LaOs4Sb12 (Im-3): finding the pressure that gives the wanted density

Our target is a density of 9.88 g/cm³ for LaOs4Sb12 (Im-3), within 0.03 g/cm³. We vary the pressure and calculate each setting with r2SCAN in the unnamed code. We restrict the search to 0, 2, 4, 6 and 8 GPa, since the setup allows runs at these settings only.

The first run, at 0 GPa, gives 9.54 g/cm³.

The current value is too low, and pressure raises the density. The next run therefore uses 4 GPa and returns 9.87 g/cm³.

This lies within the tolerance, and the search closes after two runs.